### Tuning the density of Sc (fcc) through the share of Sc replaced by Li

The aim of this part of the work was to locate the share of Sc replaced by Li for which the density of Sc (fcc) equals 2.53 g/cm³ within a tolerance of 0.10 g/cm³. The calculations were carried out with PBE in CP2K. Since runs are possible only at 0, 25, 50, 75 and 100 %, the answer is restricted to these values.

The first calculation, at 75 %, gives 1.26 g/cm³.

The value is below the target, but a single point cannot reveal which way to move, so a further calculation at 25 % was performed. It gives 2.51 g/cm³. This value lies within the tolerance, so the search was complete after two runs.